# Reaching a target lattice parameter a in Ru (hcp) by adjusting the pressure

This section asks what pressure brings the lattice parameter a of Ru (hcp) to 2.7099 Å. A tolerance of 0.0010 Å applies, and the calculations use PET-OMat-S in UPET 0.3.1. Runs can be carried out at 0, 2, 4 and 8 GPa, and at no other setting.

The search begins at 2 GPa, which yields 2.7167 Å. Because pressure usually shortens the lattice parameters, the search can respond to a value that is too high in a definite way. It continues with 4 GPa. That run gives 2.7105 Å. With this value the target is reached within the tolerance. The search is complete.